The question is which of 17 crystals that contain silicon has an isotopically pure lattice thermal conductivity at 300 K of 249 W/(m K), within 10 W/(m K). The isotopically pure lattice thermal conductivity at 300 K is calculated with PBEsol in VASP 6.6.1, one candidate at a time. Earlier calculations give the transverse speed of sound of each candidate, as listed in the table below.

```
candidate     structure  transverse speed of sound (km/s)
SiGeO4             Cmmm                             5.631
Si2P2O           Cmc2_1                             3.852
ZrHfSi2O8         I-4m2                             4.277
Si7Ge             P-4m2                             4.699
CdSiP2            I-42d                             3.175
Si3C5             P-43m                             8.171
MgSiAs2           I-42d                             2.744
ZrPdSi     half-Heusler                             3.018
SiC7              P-43m                            10.010
SiGe5N8            R-3m                             5.388
Si3SnO8            Cmmm                             5.595
FeSi              P2_13                             4.787
RuSi              P2_13                             3.640
ScAuSi     half-Heusler                             2.529
HfPdSi     half-Heusler                             2.596
Si7Sn             I-42m                             4.225
Si2Ge          I4_1/amd                             4.146
```

Earlier results for crystals that contain silicon point to a tendency for the isotopically pure lattice thermal conductivity at 300 K to be higher when the transverse speed of sound is higher, and the search makes use of this.

1. Starting with Si2Ge, the calculation gives 66 W/(m K).
2. That is too low, so a crystal with a higher transverse speed of sound is chosen next: Si3C5, whose transverse speed of sound is 8.171 km/s. It gives 252 W/(m K).

This result lies within the tolerance, and the crystal is the one sought.